We ask at which share of Ga replaced by Sc the density of AlGa3O6 (R3) reaches 4.4 g/cm³, within 0.1 g/cm³. We answer this with PBE calculations in VASP 6.6.1. Calculations are available only at 0, 33.3, 66.7 and 100 %.

The initial setting is 100 %. It yields 3.9 g/cm³.
The opening run, at an extreme setting, returns too low a value. This leaves settings on one side only. With 33.3 %, the result is 5.0 g/cm³.
Fitting a straight line to the last two points gives roughly 70 %. The nearest setting we can use is 66.7 %. It returns 4.4 g/cm³.
The search is complete after three runs, as this result lies within the tolerance.